**Finding a crystal with a chosen formation energy among crystals that contain lanthanum**

Calculations with PBEsol in CP2K 2026.2 are used to find, among 10 crystals that contain lanthanum, one whose formation energy is −2.722 eV/atom within 0.100 eV/atom. Candidates are taken one at a time. The following table lists the mean nearest-neighbour distance of the candidates, drawn from calculations carried out earlier.

```
candidate   structure  mean nearest-neighbour distance (Å)
LaYS3            P3m1                                2.769
La2In8Rh       P4/mmm                                3.060
LaAl2BiO6      P4/mmm                                2.051
LaLu2YO6           Pm                                2.224
LaTaO4         Cmc2_1                                2.012
La2PdPtSi4       Amm2                                2.620
La3Co2            R-3                                2.696
La2CoPdSi4       Amm2                                2.531
La2In8Co       P4/mmm                                3.025
La2In8Ir       P4/mmm                                3.061
```

For crystals that contain lanthanum, previous results indicate that the mean nearest-neighbour distance and the formation energy tend to rise together, a larger mean nearest-neighbour distance mostly accompanying a higher formation energy. The next candidate is chosen with this in mind.

The first candidate is La2In8Rh, with a formation energy of −0.510 eV/atom. The result is above the target, which points to a crystal with a smaller mean nearest-neighbour distance. La2CoPdSi4, whose mean nearest-neighbour distance is 2.531 Å, gives −0.709 eV/atom. Since the result exceeds the target, LaTaO4 is chosen next for its smaller mean nearest-neighbour distance of 2.012 Å. Its value is −3.335 eV/atom. A linear estimate from the last two results places the target at a mean nearest-neighbour distance of about 2.133 Å. The nearest remaining candidate is LaAl2BiO6, at 2.051 Å, which yields −2.676 eV/atom. This crystal matches the target within the tolerance and is the one sought.